Among 13 films with (110) faces, one with a surface energy of 0.862 J/m², within 0.080 J/m², was sought. The surface energy was calculated for one candidate at a time with GPAW at the PBE level.

The table below gives the mean nearest-neighbour distance of each candidate, as obtained in earlier calculations.

```
candidate     crystal structure    film  mean nearest-neighbour distance (Å)
BP(110)             zinc blende   8.0 Å                               1.9303
PdIr(110)                P4/mmm   5.8 Å                               2.6848
CdPdO2(110)                Pmna   3.5 Å                               2.0167
RbKIBr(110)              P4/mmm  10.6 Å                               3.4987
K(110)                      bcc   7.5 Å                               4.5392
ZrTiSi4(110)               F222   8.6 Å                               2.5459
W2Si3Ge(110)               P4mm   9.2 Å                               2.5355
InAgSe2(110)              I-42d   4.4 Å                               2.5576
AlP(110)            zinc blende   7.7 Å                               2.3487
Fe3Co(110)                Fm-3m   4.0 Å                               2.3868
SrCa(110)                P4/mmm  11.5 Å                               3.9816
KCl(110)              CsCl type   8.1 Å                               3.2832
AlCuS2(110)               I-42d   7.6 Å                               2.2398
```

In earlier results for films with (110) faces, candidates with a larger mean nearest-neighbour distance mostly showed a lower surface energy. The search is directed accordingly.

For AlCuS2(110), calculated first, the result was 0.495 J/m².

Since the last result was too low, a candidate with a smaller mean nearest-neighbour distance was taken. For BP(110) (1.9303 Å), 1.967 J/m² was obtained.

A linear estimate from the last two results indicated a mean nearest-neighbour distance of about 2.1626 Å. The nearest remaining candidate, CdPdO2(110) (2.0167 Å), yielded 0.794 J/m².

This crystal meets the tolerance and is recorded as the result of the search, which required three runs.